Setting the lattice parameter c of Co5Si3Ge2 (P4/mmm) by pressure

We want the pressure at which Co5Si3Ge2 (P4/mmm) has a lattice parameter c of 14.703 Å, give or take 0.010 Å. I used PET-OMat-S in UPET 0.3.1 to find it. At the moment the only settings I can compute are 0, 2, 4, 6 and 8 GPa.

Starting at 0 GPa, I got 14.759 Å. Right now the value is too high. Since pressure usually shortens the lattice parameters, I moved to 2 GPa. The value there is 14.707 Å. That is within the tolerance, so the search stops here.